## Targeting a given maximum atomic spin moment within crystals that contain palladium

Which of 9 crystals that contain palladium reaches a maximum atomic spin moment of 1.6 μB, to within 0.1 μB? Candidates are calculated in turn with PBEsol in Quantum ESPRESSO 7.5.

Values of the density of states near the Fermi level, known from earlier calculations, are given for each candidate in the table below.

```
candidate           DOS within 0.2 eV of the Fermi level (states/eV per atom)
Fe3Pd (Cu3Au type)                                                        1.1
Co4Pd (I4/mmm)                                                            1.1
Mn2Pd5Pt (P4/mmm)                                                         1.0
Co2Ni3PdRu2 (Pmm2)                                                        1.5
Co3Pd (R-3m)                                                              1.1
Mn2NiPdSb2 (R3m)                                                          0.3
Fe3PdN (Pm-3m)                                                            0.8
FeCo2Pd (I4/mmm)                                                          1.0
Mn2Co3Pd (P3m1)                                                           1.2
```

Among crystals that contain palladium, a higher density of states near the Fermi level mostly goes with a smaller maximum atomic spin moment, according to earlier results. The search uses this trend to pick the next candidate.

1. First, FeCo2Pd is calculated, giving a maximum atomic spin moment of 2.8 μB.
2. The value is too high, which points to a higher density of states near the Fermi level. The next candidate, Mn2Co3Pd at 1.2 states/eV per atom, gives 1.8 μB.
3. With the result above the target, the search moves to a higher density of states near the Fermi level and takes Co2Ni3PdRu2 (1.5 states/eV per atom), which gives 1.6 μB.

This crystal is the one sought, which ends the search after three runs.